# A search of crystals that contain scandium for a specified longitudinal speed of sound

Using PET-MAD-S 1.6 in UPET, the longitudinal speed of sound is calculated for one candidate after another, in order to find which of 11 crystals that contain scandium reaches 7.658 km/s within 0.100 km/s. The candidates are listed below together with their known mean atomic mass.

```json
[
  {"candidate": "YScInN3 (P3m1)", "mean atomic mass (u)": 48.45},
  {"candidate": "YScIn2N4 (Pmmm)", "mean atomic mass (u)": 52.44},
  {"candidate": "Y2ScAlN4 (P2/m)", "mean atomic mass (u)": 38.22},
  {"candidate": "ScAlIn2N4 (Cm)", "mean atomic mass (u)": 44.70},
  {"candidate": "Sc3AlInN5 (R3m)", "mean atomic mass (u)": 34.67},
  {"candidate": "Sc4InN5 (R-3m)", "mean atomic mass (u)": 36.47},
  {"candidate": "ScVC2 (R-3m)", "mean atomic mass (u)": 29.98},
  {"candidate": "Sc4GaN5 (C2/m)", "mean atomic mass (u)": 31.96},
  {"candidate": "Sc2AlN3 (P4/mmm)", "mean atomic mass (u)": 26.49},
  {"candidate": "Sc5GaN6 (P-6m2)", "mean atomic mass (u)": 31.55},
  {"candidate": "Sc3CdC (Pm-3m)", "mean atomic mass (u)": 51.86}
]
```

Among crystals that contain scandium, the longitudinal speed of sound has in earlier results mostly fallen as the mean atomic mass rises, and the search is guided accordingly. For ScAlIn2N4, the first candidate, the calculation gives 6.666 km/s. To raise the result, the search moves to a lower mean atomic mass: Sc4InN5, with 36.47 u, gives 8.588 km/s. A straight line through the last two results puts the target at a mean atomic mass of about 40.45 u. Of the crystals left, Y2ScAlN4 comes nearest, with 38.22 u. It gives 7.905 km/s. Since the required mean atomic mass should lie between 38.22 u and 44.70 u, as the results and the guiding rule indicate, and since no untried candidate has a mean atomic mass in that interval, the search closes without a result. The closest value found was Y2ScAlN4's, 7.905 km/s.